### Finding the strain along [010] under uniaxial stress at which Ga3As2P (Cm) reaches a wanted density

We look for the strain along [010] under uniaxial stress at which Ga3As2P (Cm) has a density of 4.794 g/cm³ (to within 0.006 g/cm³), using PBE in VASP. Runs can be performed at -2, -1, 0, +1 and +2 %, but not at any intermediate setting.

Our first run is at 0 % and gives 4.751 g/cm³. The result so far is too low. Since stretching a crystal usually lowers its density, we move to -2 %, which gives 4.807 g/cm³. The target lies between the results at -2 % and 0 %, so we try -1 % in between, which gives 4.779 g/cm³. No available setting meets the tolerance. The neighbours -2 % and -1 % bracket the target of 4.794 g/cm³, and -2 % comes closest at 4.807 g/cm³. Linear interpolation puts the target near -1.5 %.

The table below lists all runs described above, in the order in which they were made.

```
strain (%)  density (g/cm³)
0                     4.751
-2                    4.807
-1                    4.779
```